Finding the biaxial strain in the (10-10) plane at which Y2ScAlN4 (R-3m) reaches a given density

Using PET-OMat-S in UPET, we search for the biaxial strain in the (10-10) plane at which the density of Y2ScAlN4 (R-3m) lies within 0.005 g/cm³ of 5.049 g/cm³. In this exercise the calculations can be carried out only at the settings 0, +0.5, +1 and +1.5 %, so the answer must be chosen from among these values.

Our first run is made at +1 %, and it gives 5.082 g/cm³.

So far the value is too high. Since stretching a crystal usually lowers its density, the next setting should lie on the side that corrects this, and we therefore try +1.5 %, which gives 5.049 g/cm³.

The result lies within the tolerance, and the search for 5.049 g/cm³ is complete after two runs.